The goal is the share of Na replaced by Li at which NaScNCl (R3m) has a mean nearest-neighbour distance of 2.378 Å, to within 0.005 Å. Runs use PBEsol in the unnamed plane-wave code. Runs are restricted to 0, 33.3, 66.7 and 100 %, and no other settings can be requested.

We start at 100 % and obtain 2.278 Å.

66.7 % is tried next and gives 2.281 Å. It was the only direction left, because the first run used an extreme setting and its value was too low.

This moves toward the target without reaching it. Going on to 33.3 % gives 2.326 Å.

Still short of the target, so we continue in the same direction to 0 % and get 2.375 Å.

This meets the target of 2.378 Å within tolerance, and the search ends after four runs in total.